**Locating a chosen surface energy among films that contain phosphorus**

Which of 11 films that contain phosphorus reaches a surface energy of 0.568 J/m², within 0.050 J/m²? We answer by computing candidates in turn with PBEsol in VASP. Known values of the mean nearest-neighbour distance, from earlier calculations, are listed for each candidate in the table.

| candidate | crystal structure | film | mean nearest-neighbour distance (Å) |
|---|---|---|---|
| In2SbP(11-20) | R-3m | 7.9 Å | 2.72 |
| Ga4InP5(11-20) | R3m | 7.8 Å | 2.35 |
| RbBa2PCl2(11-20) | P-6m2 | 4.5 Å | 3.04 |
| ScAlP2(11-20) | P3m1 | 4.0 Å | 2.35 |
| WP(11-20) | WC type | 8.0 Å | 2.42 |
| Al3In2AsP4(100) | Imm2 | 6.0 Å | 2.40 |
| Ga5As2P3(11-20) | R3m | 3.9 Å | 2.32 |
| Ca2P(10-11) | R-3m | 10.6 Å | 2.75 |
| Ru2AsP(100) | Pmn2_1 | 6.4 Å | 2.31 |
| WSbP(010) | Cmc2_1 | 12.1 Å | 2.47 |
| Cs2TiPCl(11-20) | P-6m2 | 8.5 Å | 2.98 |

In earlier results for films that contain phosphorus, a larger mean nearest-neighbour distance usually accompanies a lower surface energy. Candidates are chosen with this in mind.

WSbP(010) is calculated first. The result is 1.217 J/m². This exceeds the target. The next candidate has a larger mean nearest-neighbour distance. We choose In2SbP(11-20), with 2.72 Å, which yields 0.587 J/m². This crystal is therefore the one sought, and the search ends.